**Matching a required maximum gap near the Fermi level within point defects in crystals that contain silicon**

Which of 15 point defects in crystals that contain silicon has a maximum gap near the Fermi level of 1.5 eV, to within 0.2 eV? Each candidate is calculated in turn with r2SCAN in VASP. The candidates and their change in volume per atom, taken from earlier calculations, are shown below.

| candidate | crystal structure | defect | change in volume (%) |
|---|---|---|---|
| Si7SnC8 | Cm | P-doped, cell of 32 atoms | 3.7 |
| SiO2 | P3_221 | Sn-doped, cell of 27 atoms | 4.3 |
| Si3Ge4Sn | Pmm2 | 6.25% As | 0.1 |
| Si | diamond | Ru-doped, cell of 54 atoms | -0.2 |
| SiGe5C6 | P31m | 6.67% Al | 0.1 |
| Ru4Si3Ge | R3 | Al-doped, cell of 32 atoms | -0.3 |
| SiGe3O8 | P2/m | 12.5% F | 8.2 |
| Si2GeSn | R3m | Ga-doped, cell of 28 atoms | -1.9 |
| Mg2SiGeO6 | R3 | Ga-doped, cell of 40 atoms | 2.1 |
| Si5SnN8 | Pm | Se-doped, cell of 28 atoms | 0.1 |
| SiC3 | P3m1 | As-doped, cell of 36 atoms | 0.7 |
| SiGe2Sn3N8 | Pm | 12.5% C | 1.8 |
| Si3Ge2 | R-3m | P-doped, cell of 30 atoms | -0.8 |
| Si4Ge | Cm | P-doped, cell of 30 atoms | -0.8 |
| ZrSiC2 | P3m1 | Hf-doped, cell of 32 atoms | -0.2 |

Earlier results for point defects in crystals that contain silicon show that those with a larger change in volume per atom mostly have a larger maximum gap near the Fermi level, which guides the choice of candidate. First, Si3Ge4Sn with 6.25% As is calculated: 0.3 eV. Since this lies below the target, the next candidate is Ga-doped Mg2SiGeO6, with a larger change in volume per atom of 2.1 %. It gives 5.2 eV. A straight line through the last two results puts the target at a change in volume per atom of about 0.6 %. Of the candidates left, As-doped SiC3 comes nearest (0.7 %), and it gives 1.5 eV. This is the crystal that matches 1.5 eV, so the search finishes here.